### Dependence of the density of Cu2ZnSnSe4 (I-4) on biaxial strain in the (001) plane

The question addressed was at what biaxial strain in the (001) plane the density of Cu2ZnSnSe4 (I-4) would be 5.73 g/cm³, with a tolerance of 0.01 g/cm³. It was answered by a series of r2SCAN calculations in VASP. Runs were possible only at the following settings: -2.25, -1.5, -0.75 and 0 %.

Starting at 0 %, the calculation gave a value of 5.63 g/cm³. The current value was too low, and because stretching a crystal usually lowers its density, the search turned to the side this implied. At -0.75 % the result was 5.66 g/cm³.

The last two results, joined by a straight line, pointed to roughly -2.50 %. Since -2.25 % was the nearest available setting, the run was made there, giving 5.73 g/cm³. As this was within the tolerance, the search stopped at that point.

The runs described above are listed below in the order in which they were made.

```
strain (%),density (g/cm³)
0,5.63
-0.75,5.66
-2.25,5.73
```